Among 12 crystals with the half-Heusler structure, I search for an elastic constant C44 of 118 GPa within 2 GPa, using PBEsol in VASP for one candidate after another. For each candidate, the volume per atom is available from earlier calculations:

| candidate | volume per atom (Å³) |
|---|---|
| VNiSb | 16.397 |
| VCoSi | 12.857 |
| YRuBi | 23.680 |
| HfIrAs | 18.587 |
| CaAuBi | 26.787 |
| MgAgBi | 24.327 |
| LiMgSn | 21.327 |
| ZrCoBi | 19.290 |
| NbFeSb | 17.018 |
| HfPdPb | 21.451 |
| CdPtPb | 22.985 |
| VFeSb | 15.614 |

Among crystals with the half-Heusler structure, those with a larger volume per atom have mostly shown a lower elastic constant C44 in earlier results. I relied on this when selecting candidates.

I start with NbFeSb, whose elastic constant C44 comes out at 71 GPa. The result is too low. I move to a smaller volume per atom and try VCoSi (12.857 Å³), which gives 118 GPa. This is the crystal I was looking for.